Screening of crystals that contain cadmium for a chosen effective electron mass

Among 14 crystals that contain cadmium, one with an effective electron mass of 0.10 mₑ is sought. The tolerance is 0.01 mₑ. Calculations use GLLB-SC in GPAW and cover one candidate per run. The crystal structures had been relaxed with r2SCAN before these calculations. For each candidate, the minimum direct gap was calculated earlier. The table below collects these values.

\begin{tabular}{lr}
\hline
candidate & minimum direct gap (eV) \\
\hline
Zn2Cd2SeS3 (P3m1) & 2.3 \\
MgZnCd4S6 (P3m1) & 2.7 \\
BeCd2SeS2 (Imm2) & 2.9 \\
Cd2SnO4 (Imma) & 1.9 \\
ZnCdTe2 (Cm) & 1.5 \\
Al2CdSe4 (I-4) & 3.6 \\
BeCd2SeS2 (P3m1) & 2.0 \\
ZnCdSe2 (P3m1) & 1.5 \\
ZnCd2SeS2 (Imm2) & 2.2 \\
CaMg2CdSe4 (Cm) & 3.7 \\
BaSrCd4As4 (P-3m1) & 0.7 \\
Cd5HgS6 (Cm) & 1.8 \\
ZnCd5SeS5 (Cm) & 2.2 \\
Al2CdTe4 (I-4) & 2.8 \\
\hline
\end{tabular}

Earlier results for crystals that contain cadmium show a trend. Those with a larger minimum direct gap mostly have a larger effective electron mass. This guides the choice of candidates.

Cd5HgS6 is calculated first. It gives 0.14 mₑ. The last result is too high. A crystal with a smaller minimum direct gap is next. This is ZnCdTe2, with a minimum direct gap of 1.5 eV. It gives 0.09 mₑ. Its value meets the target of 0.10 mₑ within the tolerance. The search stops with this crystal.